This search looks for the uniaxial strain along z that gives CuI (zinc blende) a volume per atom of 27.73 Å³, within 0.03 Å³. All runs use r2SCAN in the unnamed plane-wave code. The available settings are 0, +0.5, +1.5 and +2 %. No others can be run.

Starting point: 0 %. Result: 27.31 Å³. The value so far is too low. It is known that stretching a crystal usually gives it more volume. So the next setting is +0.5 %. It gives 27.45 Å³. The last two points on a straight line give about +1.50 % for the target. The run goes to +1.5 %, the nearest option, and gives 27.72 Å³. The target was 27.73 Å³. This result is within the tolerance. No further runs are needed.